The aim is to find the thickness of a film with (11-20) faces at which the band gap of LiGaSe2 (R3m) equals 1.0 eV to within 0.1 eV. I use PBE calculations carried out with GPAW. Calculations were feasible at 4.1, 6.1, 8.1 and 10.1 Å and at no other setting.

The initial run at 8.1 Å gives a value of 1.4 eV. The value lies above the target. With only one point I cannot tell the direction, so I try 10.1 Å next and obtain 1.0 eV. This matches the target of 1.0 eV within the tolerance, so I stopped the search after two runs.